### Finding the strain along [001] under uniaxial stress that gives WSi2 (I4/mmm) a chosen basal-plane product of resistivity and mean free path

For WSi2 (I4/mmm) we are looking for the strain along [001] under uniaxial stress that gives a basal-plane product of resistivity and mean free path of 53.81 ×10⁻¹⁶ Ω m², with a tolerance of 0.03 ×10⁻¹⁶ Ω m². The calculations use PBEsol in the unnamed plane-wave code. The list of possible settings is short: -1.5, 0, +1.5 and +3 %. Nothing outside that list can be run.

Starting at +1.5 %, we get 52.22 ×10⁻¹⁶ Ω m².

That falls short of the target. Since one run can't show the direction, we also try 0 %, which gives 53.74 ×10⁻¹⁶ Ω m².

That step went the right way but not far enough, so we go on to -1.5 %. It gives 53.81 ×10⁻¹⁶ Ω m².

This result is close enough to the target of 53.81 ×10⁻¹⁶ Ω m², which ends the search.

Here are all the runs described above, in the order they were made.

| strain (%) | basal-plane product of resistivity and mean free path (×10⁻¹⁶ Ω m²) |
|---|---|
| 1.5 | 52.22 |
| 0 | 53.74 |
| -1.5 | 53.81 |